Here's the question: at which pressure does the minimum direct gap of Cu2O (Pn-3m) reach 0.54 eV, to within 0.01 eV? We answer it with LDA calculations in GPAW. Before any of these calculations, the crystal structures had been relaxed with r2SCAN, which is another method. Here the choice is fixed in advance: a run is possible at 0, 2, 4 and 6 GPa and at no other setting.

We start at 6 GPa and get 0.64 eV. Look at where we started: an end of the range, and the value was already too high. Only one direction is left, so we go to 2 GPa, which gives 0.57 eV.

If the change were linear, the target would be at about 0.3 GPa. Nearest to that is 0 GPa, and the run there gives 0.54 eV. Here the result is inside the tolerance, and the search is done after three runs.